**Finding the strain along [100] under uniaxial stress at which CaTi2PbO6 (P4mm) attains a chosen electronic permittivity**

The aim here is to find at which strain along [100] under uniaxial stress the electronic permittivity of CaTi2PbO6 (P4mm) comes to 6.26, within 0.01. I answer this with PBEsol calculations in the unnamed code. Calculations can be carried out only at the following settings: -1.5, -1, -0.5 and 0 %.

I began at 0 % and obtained 6.31. Starting from an extreme setting gave a value that was too high. With every remaining setting on one side, -1 % was tried next, and the result was 6.20.

A linear estimate from the last two runs places the target near -0.45 %. I therefore ran at -0.5 %, the closest setting available, and obtained 6.26. This lies within the tolerance around the target of 6.26, so I ended the search after three runs.